### Matching a wanted maximum zone-centre phonon frequency without LO shift within crystals of space group C2/m

We search 9 crystals of space group C2/m for a maximum zone-centre phonon frequency without LO shift of 85.9 cm⁻¹, within 20.0 cm⁻¹, calculating one candidate at a time with PBEsol in GPAW. The table lists the mean nearest-neighbour distance of every candidate, taken from earlier calculations.

| candidate | mean nearest-neighbour distance (Å) |
|---|---|
| AlGaS3 | 2.29 |
| Si3Ge | 2.36 |
| ScAlO3 | 1.83 |
| Li2LuBiS4 | 2.68 |
| Cs3I2Br | 3.77 |
| SiGe3 | 2.42 |
| AlInCu2O4 | 1.90 |
| Rb2CaHfSe4 | 2.88 |
| Sr2BiSbO6 | 2.13 |

Earlier results for crystals of space group C2/m show that those with a larger mean nearest-neighbour distance mostly have a lower maximum zone-centre phonon frequency without LO shift. This guides the choice among the candidates. First comes Rb2CaHfSe4, whose maximum zone-centre phonon frequency without LO shift is 220.4 cm⁻¹. The result is above the target. We turn to Cs3I2Br, whose mean nearest-neighbour distance is larger at 3.77 Å, and obtain 74.1 cm⁻¹. The search ends with Cs3I2Br: its value of 74.1 cm⁻¹ meets the target.